Matching a target band gap within films that contain aluminium

We search among 10 films that contain aluminium for a crystal with a band gap of 4.9 eV, within 0.1 eV. We calculate the band gap for one candidate at a time with PBEsol in VASP.

Earlier calculations provide the mean nearest-neighbour distance of each candidate, listed in the following table.

| candidate | crystal structure | film | mean nearest-neighbour distance (Å) |
|---|---|---|---|
| Al2In4Au3(111) | – | 11 Å, Al at the surface | 2.78 |
| Al2Ni3Sn(110) | – | 12 Å, Sn at the surface | 2.46 |
| TaAlNiRu(110) | P4mm | 6.3 Å | 2.52 |
| TiAlCoNi(110) | P4mm | 4.1 Å | 2.39 |
| Sc2Al2InN5(100) | C2/m | 17.6 Å | 2.06 |
| Y2ScAlO6(11-20) | P-6m2 | 3.5 Å | 1.95 |
| AlAgO2(11-20) | R-3m | 7.2 Å | 1.89 |
| Al3InN4(010) | Cm | 8.0 Å | 1.88 |
| Al2NiRu(110) | P4/mmm | 4.2 Å | 2.47 |
| Al2O3(0001) | R-3c | 17.4 Å | 1.83 |

The choice of candidates follows a trend seen in earlier results for films that contain aluminium. In these, a larger mean nearest-neighbour distance usually comes with a smaller band gap.

1. We start with Al3InN4(010) and obtain a band gap of 1.6 eV.
2. The result lies below the target, which points to Al2O3(0001) with its smaller mean nearest-neighbour distance of 1.83 Å. It yields 4.9 eV.

With this result inside the tolerance, the search identifies this crystal and concludes after two runs.